At what pressure does the lattice parameter a of Ba2SrO3 (Cmcm) come to 10.952 Å, to within 0.010 Å? I looked for it with LDA, run in SIESTA. The runs are limited to 0, 1.5, 3, 4.5 and 6 GPa.

The first run, at 0 GPa, gives 11.015 Å. The current value is too high. The relevant fact here is that pressure usually shortens the lattice parameters. Following it, the next setting is 1.5 GPa. That run gives 10.956 Å. That is within the tolerance, so the search stops here.